## Screening films that contain mercury for a target electron affinity

One candidate at a time, the electron affinity of 11 films that contain mercury is calculated with PBEsol in VASP 6.6.1 until one lies within 0.02 eV of 4.62 eV. Before these calculations, all structures were relaxed with PBE. From earlier calculations, the band gaps of the candidates are as follows.

<table>
<tr><th>candidate</th><th>crystal structure</th><th>film</th><th>band gap (eV)</th></tr>
<tr><td>HgTe(110)</td><td>zinc blende</td><td>11.7 Å</td><td>0.32</td></tr>
<tr><td>CdHgTeSe(11-20)</td><td>–</td><td>9 Å, Te at the surface</td><td>1.13</td></tr>
<tr><td>CdHgTeS(11-20)</td><td>R3m</td><td>8.9 Å</td><td>0.95</td></tr>
<tr><td>HgSe(10-10)</td><td>P3_221</td><td>12.4 Å</td><td>1.27</td></tr>
<tr><td>ZnHg4Se5(11-20)</td><td>R3m</td><td>8.7 Å</td><td>0.71</td></tr>
<tr><td>HgCdSe2(11-20)</td><td>–</td><td>9 Å, Se at the surface</td><td>1.02</td></tr>
<tr><td>Hg2SeS(11-20)</td><td>P3m1</td><td>8.7 Å</td><td>0.85</td></tr>
<tr><td>ZnHgO2(11-20)</td><td>P3m1</td><td>6.8 Å</td><td>1.15</td></tr>
<tr><td>CdHgS2(11-20)</td><td>R3m</td><td>8.4 Å</td><td>1.09</td></tr>
<tr><td>CdHgSeS(11-20)</td><td>P3m1</td><td>8.6 Å</td><td>1.16</td></tr>
<tr><td>ZnCdHgTe3(010)</td><td>Cm</td><td>4.6 Å</td><td>1.71</td></tr>
</table>

For films that contain mercury, earlier results point to a link: a larger band gap usually comes with a smaller electron affinity. The search uses this as a guide.

1. For HgCdSe2(11-20), the first candidate, the electron affinity comes out as 4.67 eV.
2. This is too high, so a crystal with a larger band gap is next: CdHgS2(11-20), with 1.09 eV. It gives 4.76 eV.
3. With CdHgS2(11-20), the result moves away from the target, so the band gap cannot be all that matters. The search proceeds. Since the result is above the target, the next candidate has a larger band gap. The choice is CdHgSeS(11-20) (1.16 eV), which gives 4.62 eV.

Its value matches the target of 4.62 eV within the tolerance, so the search ends here.